Finding a crystal with a given volume per atom among crystals of space group P2/c

The task is to find, among 13 crystals of space group P2/c, one whose volume per atom equals 29.684 Å³ within 0.200 Å³. Calculations with MACE-MPA-0 in MACE 0.3.16 are done one candidate at a time. Below, the candidates appear with their known mean atomic mass.

| candidate | mean atomic mass (u) |
|---|---|
| TiMoGe4 | 72 |
| LuNbO4 | 55 |
| MgWO4 | 45 |
| ZnWO4 | 52 |
| ScTaO4 | 48 |
| CaMgZnN2 | 32 |
| NbInO4 | 45 |
| LaNbO4 | 49 |
| ZrHfO4 | 56 |
| LaTaO4 | 64 |
| MnMoO4 | 36 |
| YTaO4 | 56 |
| AgAuTe4 | 136 |

The choice is guided by a trend. For crystals of space group P2/c, those with a higher mean atomic mass mostly show a larger volume per atom.

1. The first candidate is YTaO4. Its volume per atom comes out as 12.730 Å³.
2. This is too low. The next candidate should have a higher mean atomic mass. We take TiMoGe4, with a mean atomic mass of 72 u. It gives 15.774 Å³.
3. Too low. We move to a higher mean atomic mass and select AgAuTe4, with 136 u. There the value is 29.621 Å³.

The search is complete after three runs. This is the crystal sought.